The target is a Fermi velocity of 2.9 ×10⁵ m/s for VS2 (CdI2 type), within 0.1 ×10⁵ m/s. I varied the biaxial strain in the (0001) plane and calculated each setting with PBE+D3(BJ) in VASP 6.6.1. At the moment the only settings I can compute are 0, +1.2, +2.4 and +3.6 %.

At 0 %, the first result is 3.5 ×10⁵ m/s. My first run sat at the very end of the available settings. Its value came out too high. So the search can only move in one direction. I ran +1.2 % next. The result is 3.2 ×10⁵ m/s. Drawing a straight line through the last two points puts the target near +2.4 %. The nearest setting I can use is +2.4 %. It gives 2.9 ×10⁵ m/s. That is within the tolerance, so the search stops here.